**Dependence of the volume per atom of Li2PdP2O7 (Imma) on strain along [100] under uniaxial stress**

The strain along [100] under uniaxial stress is sought at which Li2PdP2O7 (Imma) has a volume per atom of 13.103 Å³, with a tolerance of 0.004 Å³. Calculations with PBE in VASP decide the question. The set of permitted settings is restricted to 0, +0.75, +1.5 and +2.25 %.

At 0 % the calculation yields 13.042 Å³. The current result is too low, and stretching a crystal usually gives it more volume. The search therefore moves to +1.5 %. Result: 13.101 Å³. The deviation from 13.103 Å³ is within the tolerance. The search is complete after two runs.